How the strain along [001] under uniaxial stress sets the mean nearest-neighbour distance of Ca2AgSn (Amm2)

The task: find the strain along [001] under uniaxial stress at which Ca2AgSn (Amm2) has a mean nearest-neighbour distance of 3.1279 Å, give or take 0.0010 Å. Calculations with PBE, run in SIESTA 5.4.2, will answer it. In this tutorial, the only settings we can run are -2.4, -1.6, -0.8 and 0 %.

The first calculation, at 0 %, gives 3.1557 Å. So far the value is too high. Since stretching a crystal usually moves its atoms apart, the next setting should lie on the side this points to, so we try -1.6 %. It gives 3.1461 Å.

We are moving the right way but have not arrived. A run further on, at -2.4 %, gives 3.1282 Å. Here the result matches the target of 3.1279 Å within the tolerance, and the search ends.